We search 12 crystals of space group Amm2 for a shear modulus of 191.9 GPa, allowing a tolerance of 7.0 GPa. Each candidate is treated individually with UPET at the PET-OMat-S level. The following table gives the volume per atom of the candidates, taken from previous calculations.

```
candidate  volume per atom (Å³)
In4SbAs3                   31.4
Co3Pt2Re3                  13.7
YVPb2O6                    16.2
MgCuO2                     11.2
TiWSi4                     14.2
TiAl4Ni                    14.7
Ta2W3CN4                   10.7
Fe5NiGeSn                  12.9
TaNb2WP4                   15.7
ZrTa7Si8                   16.4
Ba2AlSb                    38.2
Ta2Nb3CN4                  11.2
```

Among crystals of space group Amm2, previous calculations indicate that a larger volume per atom generally accompanies a lower shear modulus, and the selection is made accordingly. The first candidate is ZrTa7Si8, with a calculated shear modulus of 61.3 GPa. With the result too low, Ta2W3CN4 is selected for its smaller volume per atom (10.7 Å³). Its calculated value is 191.2 GPa. This identifies the crystal sought, and no further candidates need to be examined.